At which strain along [010] under uniaxial stress does the volume per atom of SiGe4Sn5 (Cm) reach 29.50 Å³, within 0.02 Å³? PET-OMat-S calculations in UPET answer this. Only 0, +1, +2 and +3 % are available as settings for the runs.

A first calculation at +3 % yields 29.82 Å³.

So far the result is too high, and stretching a crystal usually gives it more volume. The search therefore moves to +1 % and obtains 29.51 Å³. That meets the target 29.50 Å³ within the tolerance. Search complete after two runs.